Which of 12 crystals of space group P1 has a formation energy of −0.4111 eV/atom, within 0.0500 eV/atom? To find out, we calculate the formation energy of one candidate after another with PBEsol in VASP 6.6.1. Previous calculations have established the mean nearest-neighbour distance of each candidate. These values are collected here.

```
candidate,mean nearest-neighbour distance (Å)
Na2Ga2Si3GeO12,1.75
Al3Ga2InAs3P3,2.41
Zn12Te10SeS,2.53
ZrHf3SiCN2,2.18
Be2SiSnSb3As,2.39
HfSi4GeN8,1.76
Al3Ga2InAs6,2.46
GeSn3Se2S6,2.36
Mg3ZnCd2Se6,2.53
Si22GeSn,2.36
Co2NiPdSi4,2.34
TaNbSb2,2.77
```

For crystals of space group P1, previous results indicate that the formation energy is mostly higher where the mean nearest-neighbour distance is larger. This trend is used to choose candidates.

1. Starting with Co2NiPdSi4, we obtain a formation energy of −0.5674 eV/atom.
2. This is too low, so a crystal with a larger mean nearest-neighbour distance is next: Al3Ga2InAs3P3, whose mean nearest-neighbour distance is 2.41 Å. It gives −0.3814 eV/atom.

This crystal is the one sought, and the search ends with two runs in total.